For BaTi2O5 (C2/m), the aim is to find the biaxial strain in the (001) plane at which the volume per atom becomes 13.43 Å³, within 0.02 Å³. This was done with SevenNet-0, using SevenNet 0.13.0. I should say that runs are possible at -3, -1.5, 0, +1.5 and +3 % and at nothing in between.

The first run was at 0 %, with a result of 13.15 Å³.

The value so far is too low. Since stretching a crystal usually gives it more volume, the next setting belongs on the side that corrects this, so I tried +1.5 %, which gives 13.29 Å³.

A straight line through the last two runs reaches the target at about +3.0 %. The nearest setting available is +3 %, which gave 13.44 Å³.

This result is close enough to 13.43 Å³, so no further runs are needed. The search took three runs in total.